This section follows a search for the pressure that brings the lattice parameter a of InCuSe2 (P-4m2) to 4.082 Å, with a tolerance of 0.002 Å, based on PBEsol runs in ABINIT 10.8.3. Runs are available at 0, 0.5, 1, 1.5 and 2 GPa and at no other settings, which means the setting in question can only be one of these.

At 0 GPa, the first value obtained is 4.102 Å.

It is known that pressure usually shortens the lattice parameters. With the current value too high, this pointed the search toward 1 GPa, and the run there gave 4.081 Å.

This lies within the tolerance, so the search ends here after two runs.

By interpolation between the runs, exactly 4.082 Å would fall at about 0.952 GPa.